### Choosing the strain along [001] under uniaxial stress that gives Ba2ZrTiO6 (Fm-3m) a wanted minimum direct gap

For Ba2ZrTiO6 (Fm-3m), where does the minimum direct gap hit 2.270 eV, to within 0.004 eV, as we vary the strain along [001] under uniaxial stress? We find out with PBE in SIESTA. All crystal structures had been relaxed with PBEsol before these calculations were run. We're limited here, because the only settings available for a run are -3.6, -2.4, -1.2 and 0 %.

The first run is at 0 %, and it comes out at 2.350 eV. The first run lay at the limit of the available settings, and its value is too high. Of the settings left, -1.2 % is taken next. The result is 2.325 eV. From the last two runs, a straight line suggests about -3.8 %. So -3.6 % is next, being the nearest we have, and it comes out at 2.268 eV. So we have hit the target of 2.270 eV within the tolerance, and it took three runs in total.